In this example we have 17 crystals that contain oxygen and want to find one whose maximum atomic spin moment is 2.220 μB, within 0.100 μB. The maximum atomic spin moment is calculated for one candidate at a time, using AM05 in Quantum ESPRESSO 7.5. For these calculations we started from crystal structures that had been relaxed with PBEsol. We can draw on earlier calculations here, since they give the density of states near the Fermi level of every candidate. The table that follows summarizes them.

```
candidate,DOS within 0.2 eV of the Fermi level (states/eV per atom)
SrCaRu2O6 (Imm2),0.74
TaFePb2O6 (P4/mmm),0.29
MgCrO2 (P4/mmm),0.61
CaCo2O6 (P-31m),0.56
Ba2CoCu2Se2O2 (I4/mmm),0.42
TaCrO4 (Cmmm),0.14
CaIr2O6 (P-31m),0.77
CaRh2O6 (P-31m),0.90
VO2 (P4_2/mnm),0.51
VO2 (rutile),0.54
FeSbO3 (R3c),0.41
LaFe3O6 (P3m1),0.41
FeHO2 (Pmn2_1),0.49
LaFeO3 (cubic perovskite),0.48
MgCoO2 (P4/mmm),0.71
FeRuBi2O6 (R3),0.58
Ba2MnCu2Se2O2 (I4/mmm),0.35
```

Earlier results for crystals that contain oxygen show that those with a higher density of states near the Fermi level mostly have a smaller maximum atomic spin moment, and we can use this to guide our choice.

1. The first candidate is CaCo2O6, and the calculation gives a maximum atomic spin moment of 1.117 μB.
2. This is too low, so we next try a crystal with a lower density of states near the Fermi level: FeSbO3, whose density of states near the Fermi level is 0.41 states/eV per atom. It gives 3.632 μB.
3. From a linear estimate based on the last two results, the target lies at a density of states near the Fermi level of about 0.49 states/eV per atom. Among those left, FeHO2 is nearest (0.49 states/eV per atom) and gives 0.848 μB.
4. Estimate by straight line: density of states near the Fermi level ≈ 0.45 states/eV per atom. Next LaFeO3 (0.48 states/eV per atom): 2.234 μB.

This crystal therefore meets the target of 2.220 μB within the tolerance, and the search stops after four runs.